## Matching a wanted lattice parameter c for CaCuO2 (P4/mmm) by adjusting the pressure

Target: a lattice parameter c of 3.106 Å for CaCuO2 (P4/mmm), give or take 0.010 Å. The setting to find is the pressure. Calculations are done with r2SCAN in the unnamed code. The available settings are 0, 5, 10 and 20 GPa. There are no runs at any other setting.

At 0 GPa, the result is 3.164 Å. Current value: too high. The physics says that pressure usually shortens the lattice parameters, so the next setting is 10 GPa, and it yields 3.043 Å. A linear estimate from the last two runs gives about 4.8 GPa. The closest available setting is 5 GPa, and it gives 3.099 Å. This lies within the tolerance of the target, and the search is done.